## Ni2Ge (Pnma): setting the mean nearest-neighbour distance through the choice of shear strain between [010] and [001]

Which shear strain between [010] and [001] brings the mean nearest-neighbour distance of Ni2Ge (Pnma) to 2.3807 Å, within 0.0020 Å? Calculations with PBE in VASP 6.6.1 can answer this. Runs are possible at 0, +2.25, +4.5 and +6.75 % and at no other settings.

At 0 %, the calculation gives 2.3929 Å. Since the starting point was an extreme setting and the result was too high, the search can only move in one direction. The next candidate is +2.25 %, and it yields 2.3843 Å. Going further in the same direction, at +6.75 %, the result was 2.3677 Å. Between +2.25 % and +6.75 % the target is crossed, so I chose +4.5 % within that interval. The result was 2.3758 Å. The search ends without a suitable setting. The target of 2.3807 Å lies between the results for +2.25 % and +4.5 %, which are neighbouring settings, but neither result falls within the tolerance. The closer of the two is +2.25 %, with 2.3843 Å. A linear interpolation between the two results reaches the target at roughly +3.2 %.

Below is a summary of every run mentioned above, listed in the order in which it was made.

| strain (%) | mean nearest-neighbour distance (Å) |
|---|---|
| 0 | 2.3929 |
| 2.25 | 2.3843 |
| 6.75 | 2.3677 |
| 4.5 | 2.3758 |